This search looks for the biaxial strain in the (001) plane that brings the in-plane stress of BaZrO3 (cubic perovskite) to -15.5 GPa, within 1.0 GPa, using rigid-ion Morse in LAMMPS. Calculations are available at -3, -1.5, +1.5 and +3 % and at no other settings.

Starting at +3 %: 10.3 GPa. More stretching needs more tensile stress. With the current value too high, that points to +1.5 %, which gives 5.7 GPa.

The last change moved toward the target without reaching it, so -1.5 % is next and gives -7.0 GPa. A linear estimate from the last two runs points to about -3.5 %. The closest available setting, -3 %, gives -15.5 GPa. Target reached within the tolerance after four runs, so no further runs are needed.